## Memo: pressure needed to reach a target mean nearest-neighbour distance for MgTiO3 (P4mm)

Question: at which pressure does the mean nearest-neighbour distance of MgTiO3 (P4mm) reach 1.8477 Å, within 0.0010 Å? Calculations with LDA in ABINIT are used to answer it. Runs are available only at 0, 5, 10 and 15 GPa.

Starting at 0 GPa yields 1.8615 Å. The value so far is too high. Since pressure usually brings the atoms closer together, the next run moves to 10 GPa, which gives 1.8516 Å. From the last two points, a linear estimate places the target at about 13.9 GPa. The run at 15 GPa, the closest setting, returns 1.8455 Å. For the neighbouring settings 10 GPa and 15 GPa, the results sit on either side of 1.8477 Å, but neither lies within tolerance. The search closes here without a match. Nearest is 15 GPa at 1.8455 Å, and linear interpolation suggests about 13.2 GPa.